## Screening crystals that contain oxygen by band gap

Target: band gap of 3.6 eV, tolerance 0.1 eV, among 12 crystals that contain oxygen. Band gap is computed per candidate, using PBE in VASP. These calculations start from structures relaxed with r2SCAN.

Mean atomic mass is already known for all candidates:

```
candidate            mean atomic mass (u)
MgZnAl2Ga2O8 (Imm2)                 29.36
Sr2NbInO6 (P4/mmm)                  47.90
SnSiO4 (P2_1/c)                     35.13
RbKNb2O6 (P4/mmm)                   40.64
Sr2WTeO8 (I-4)                      51.22
Ba2HfTiO6 (P4/mmm)                  59.70
HfIn2CdO6 (P-6m2)                   61.65
TaAlO4 (Cmc2_1)                     45.32
CsO2 (I4/mmm)                       54.97
In2O3 (P-3m1)                       55.53
Si3SnO8 (P2)                        27.58
MgCdSnO3 (Pmm2)                     50.57
```

Earlier results for crystals that contain oxygen show that a higher mean atomic mass mostly comes with a smaller band gap. This guides the choice of candidate.

RbKNb2O6 is run first and gives 1.5 eV. Result too low. Next candidate Si3SnO8, mean atomic mass 27.58 u, lower than before. Result 3.9 eV. Line through the last two results: mean atomic mass ≈ 29.21 u. Nearest candidate left is MgZnAl2Ga2O8 at 29.36 u. It gives 3.7 eV. The result is close enough to 3.6 eV, so this crystal is the one. Search finished.